# Determination of the pressure that yields a prescribed minimum direct gap in KYS2 (R-3m)

The aim is a minimum direct gap of 2.684 eV for KYS2 (R-3m), with a tolerance of 0.010 eV. The required pressure is located by a series of PBEsol calculations in GPAW 26.7.0. The settings considered here are restricted to 0, 2, 4 and 6 GPa.

An initial run is made at 6 GPa and results in 2.604 eV. The first calculation used the setting at one end of the range and gave a value below the target. The search was accordingly restricted to the remaining side, where 2 GPa yielded 2.780 eV. A linear estimate from the last two runs places the target near 4.2 GPa. The closest setting available is 4 GPa, and it yields 2.691 eV. This lies within the tolerance, and the search was concluded after three runs.